Calculations with optB86b-vdW in VASP are performed on one candidate at a time to find which of 9 films that contain arsenic has an ionisation energy of 5.6 eV, within 0.1 eV. The geometries used here had been obtained beforehand by relaxation with PBEsol. As a starting point, the band gap of each candidate, as determined in earlier calculations, is shown below.

| candidate | crystal structure | film | band gap (eV) |
|---|---|---|---|
| AlTlAsP(11-20) | P3m1 | 4.1 Å | 1.63 |
| Al6SbAsP4(100) | – | 8 Å, Sb at the surface | 1.19 |
| AlInAs2(11-20) | R3m | 12.5 Å | 1.03 |
| LiAsSe2(110) | C2/m | 5.4 Å | 0.43 |
| Al3AsP2(100) | – | 8 Å, As at the surface | 1.31 |
| Ga2AsN(11-20) | P3m1 | 7.1 Å | 0.59 |
| GaInAsN(11-20) | P3m1 | 5.6 Å | 0.43 |
| Zn7Al7As2P5S7(11-20) | – | 13 Å, As at the surface | 1.77 |
| Al6AsP4N(100) | – | 8 Å, N at the surface | 1.33 |

Earlier results for films that contain arsenic show that those with a larger band gap mostly have a higher ionisation energy. This trend was used to guide the choice of candidates. Calculation of Al6AsP4N(100) as the first candidate yields 5.4 eV. The result lies below the target. Accordingly, AlTlAsP(11-20), whose band gap of 1.63 eV is larger, is calculated next and gives 5.6 eV. This crystal is therefore the one that was sought, and the search was concluded after two runs.